For Al2O3 (R-3), the volume per atom depends on the share of Al replaced by Ga. Using MACE-MPA-0 in MACE, we search for the share of Al replaced by Ga that gives 10.053 Å³, within 0.060 Å³. Consider only 0, 25, 50, 75 and 100 %, since runs at any other setting are not possible here.

The first run, at 0 %, gives 9.191 Å³.

At the outermost setting the value is too low. The remaining candidates all lie on one side, and the next is 50 %. This run gives 10.035 Å³.

The value is accepted. In total, two runs were made.